At what strain along [1-100] under uniaxial stress does Ge2Sb2Te5 (P-3m1) have a volume per atom of 30.244 Å³, within 0.010 Å³? This is determined by calculation, using rev-vdW-DF2 in VASP. The settings that can be calculated are -1, -0.5, 0, +0.5 and +1 %. Values in between cannot be run.

Starting at 0 %, the value obtained is 30.146 Å³. With the current result too low, the search moves to +1 %, because stretching a crystal usually gives it more volume. The new value is 30.269 Å³.

The results at 0 % and +1 % straddle the target. A run at +0.5 %, in between, gives 30.217 Å³. No available setting is acceptable. The results for +0.5 % and +1 %, adjacent in the range, lie either side of the target of 30.244 Å³ but both outside tolerance. +1 % gives the nearer value, 30.269 Å³, and linear interpolation suggests about +0.76 %.

All calculations referred to above are set out below in the order performed.

```
strain (%)  volume per atom (Å³)
0                         30.146
1                         30.269
0.5                       30.217
```